**Screening films that contain selenium by electron affinity**

Using PBE in VASP, we calculate the electron affinity of candidates from a set of 13 films that contain selenium, one at a time, until one lies within 0.050 eV of 3.527 eV. For each candidate, the band gap is known from previous calculations:

<table>
<tr><th>candidate</th><th>crystal structure</th><th>film</th><th>band gap (eV)</th></tr>
<tr><td>Mg4Te3Se(11-20)</td><td>P3m1</td><td>11.3 Å</td><td>2.48</td></tr>
<tr><td>MgZn3Se2S2(11-20)</td><td>P3m1</td><td>4.0 Å</td><td>2.86</td></tr>
<tr><td>HgCdSe2(11-20)</td><td>P3m1</td><td>6.6 Å</td><td>1.32</td></tr>
<tr><td>SnPb4Se5(11-20)</td><td>R-3m</td><td>8.7 Å</td><td>0.95</td></tr>
<tr><td>MgHg2SeS2(11-20)</td><td>P3m1</td><td>4.3 Å</td><td>2.15</td></tr>
<tr><td>Mg2SeS(11-20)</td><td>P3m1</td><td>10.3 Å</td><td>2.93</td></tr>
<tr><td>GaCuSe2(110)</td><td>I-42d</td><td>6.0 Å</td><td>0.78</td></tr>
<tr><td>InAgSe2(110)</td><td>I-42d</td><td>10.9 Å</td><td>0.92</td></tr>
<tr><td>Zn2CdSe3(010)</td><td>Imm2</td><td>6.2 Å</td><td>1.69</td></tr>
<tr><td>Pb3TeSe2(100)</td><td>Immm</td><td>12.8 Å</td><td>1.04</td></tr>
<tr><td>Zn6Se5S(010)</td><td>Cm</td><td>6.0 Å</td><td>2.02</td></tr>
<tr><td>MgZn3SeS3(11-20)</td><td>R3m</td><td>5.9 Å</td><td>2.56</td></tr>
<tr><td>ZnCdSe2(11-20)</td><td>R3m</td><td>12.6 Å</td><td>1.31</td></tr>
</table>

For films that contain selenium, earlier results suggest that the band gap and the electron affinity move in opposite directions: a larger band gap mostly means a smaller electron affinity. The choice of candidate follows this rule.

The search begins with SnPb4Se5(11-20). Its electron affinity is 3.650 eV.

To bring the result down, we choose Pb3TeSe2(100), whose band gap of 1.04 eV is larger. Its result is 3.533 eV.

Pb3TeSe2(100), with 3.533 eV, meets the target of 3.527 eV. That took two runs.